**Strain along [11-20] under uniaxial stress as a control on the volume per atom of VSi2 (P6_422)**

For VSi2 (P6_422), the question is which strain along [11-20] under uniaxial stress yields a volume per atom of 12.43 Å³ within 0.02 Å³. Calculations with PET-OMat-S, carried out in UPET 0.3.1, provide the answer. No settings other than -4.5, -3, -1.5 and 0 % were considered in the runs.

A first calculation at 0 % gives a value of 12.81 Å³. The current value is too high, and the physics offers a clear guide here: stretching a crystal usually gives it more volume. Following this, the search turns to −3 %, where the value is 12.55 Å³. From a linear estimate based on the last two runs, the target should lie near −4.4 %. A run at the nearest available setting, −4.5 %, gives 12.42 Å³. The value falls within the tolerance, and the search stops here, having used three runs.